The question was which of 12 crystals that contain manganese comes to a mean nearest-neighbour distance of 2.46 Å, within 0.03 Å. I calculated the mean nearest-neighbour distance one candidate at a time with PBE in Quantum ESPRESSO.

The mean atomic mass, which did not need calculating, is given for each candidate in the table below.

```
candidate   structure  mean atomic mass (u)
Mn2CoCuSb2        R3m                 79.31
MnSi2          I4/mcm                 37.04
RbLaMn4As4       C2/m                 74.38
Mn2BiSb         P-6m2                110.15
BaMnO3       P6_3/mmc                 48.05
MnSO4            Cmcm                 25.17
MnAl2Cu        P4/mmm                 43.11
MnMo3            R-3m                 85.70
MnFeNi4Pt2       C2/m                 91.96
MnNi2Pt          Pmmm                 91.85
CsMn2Bi2       I4/mmm                132.15
Cs2MnTlF6       Fm-3m                 63.91
```

Since earlier results for crystals that contain manganese show that a higher mean atomic mass mostly comes with a larger mean nearest-neighbour distance, I let this guide the choice. For MnAl2Cu, the first one I calculated, the result was 2.60 Å. Being too high, the result pointed to a crystal with a lower mean atomic mass. That was MnSO4, at 25.17 u, with a result of 1.59 Å. A straight line through the last two results puts the target at a mean atomic mass of about 40.62 u. Of the crystals left, MnSi2 comes nearest, at 37.04 u, and it gave 2.41 Å. No match turned up. Based on the rule behind the search and on what we have so far, the mean atomic mass of the crystal we are after ought to lie between 37.04 u and 43.11 u. The untried candidates all fall outside that range, so the search stops here, with MnSi2 at 2.41 Å as the closest result.